Here we have 10 niobium-doped crystals. We want one whose maximum gap near the Fermi level is 1.02 eV, give or take 0.02 eV. The runs use GFN1-xTB in tblite 0.8.0, one candidate at a time.

The table shows the change in volume per atom for each candidate. These values come from earlier calculations.

```
candidate  crystal structure                                                                defect  change in volume (%)
WMoSe4                 P-6m2  Nb-doped, −1.2% biaxial strain in the (0001) plane, cell of 24 atoms                −1.487
MoS2                P6_3/mmc  Nb-doped, +1.5% biaxial strain in the (0001) plane, cell of 24 atoms                −0.995
WS2                 P6_3/mmc                                            Nb-doped, cell of 24 atoms                −0.845
WMoS4                   Pmma                                            Nb-doped, cell of 24 atoms                −1.256
WSe2                P6_3/mmc                                            Nb-doped, cell of 24 atoms                −1.396
WMo3Se8                 Pmm2                                            Nb-doped, cell of 24 atoms                −2.837
WMoSeS3                 P3m1                                            Nb-doped, cell of 24 atoms                −0.698
W3MoS8                  Pmm2                                            Nb-doped, cell of 24 atoms                −0.625
W2MoS6                    Cm                                            Nb-doped, cell of 36 atoms                −0.837
W3SeS5                    Cm                                            Nb-doped, cell of 27 atoms                −1.079
```

Earlier results for niobium-doped crystals show a pattern. Those with a larger change in volume per atom mostly have a larger maximum gap near the Fermi level. We use this to choose the next candidate. We begin with Nb-doped W2MoS6 and obtain 1.38 eV. This is too high. So we pick a crystal with a smaller change in volume per atom: Nb-doped WMoSe4, with −1.487 %. It gives 0.93 eV. A linear estimate through the two most recent results gives a change in volume per atom of about −1.357 %. Of the candidates still available, Nb-doped WSe2 lies nearest at −1.396 %, and its result is 1.03 eV. This is the crystal we want. It took three runs to find it.